The question here is at which pressure the lattice parameter c of FeCo2Te4 (C2/m) reaches 6.44 Å, within 0.01 Å. We'll answer it with MACE-MPA-0 calculations in MACE 0.3.16. Keep in mind that the choices are 0, 2.5, 5 and 10 GPa. We can't do a run at any other setting.

Our first run is at 2.5 GPa, and it comes out at 6.58 Å. The value so far is too high, and we know that pressure usually shortens the lattice parameters. That points us to 5 GPa, which gives 6.53 Å. A straight line through the last two runs hits the target at about 9.5 GPa. The nearest setting we can use is 10 GPa, which gives 6.44 Å. That lands inside the tolerance around the target of 6.44 Å, so we stop.